We have been determining, by calculation with MACE-MPA-0 in MACE 0.3.16, which biaxial strain in the (001) plane gives ZnPt (P4/mmm) a maximum zone-centre phonon frequency without LO shift of 180.4 cm⁻¹ to within 0.6 cm⁻¹. The calculations could only be carried out at -3.6, -2.4, -1.2 and 0 %, so the answer has to be read from these settings.

Our starting point was 0 %, where the calculation gave 175.8 cm⁻¹. After the first run, made at an extreme of the range, came out too low, the direction of the search was fixed, and the following run at -2.4 % produced 183.2 cm⁻¹. From a linear estimate based on the last two runs we expected the target at about -1.5 %, so we ran at -1.2 %, the closest setting available, and obtained 180.2 cm⁻¹. That is close enough to the target of 180.4 cm⁻¹, and no further runs were needed.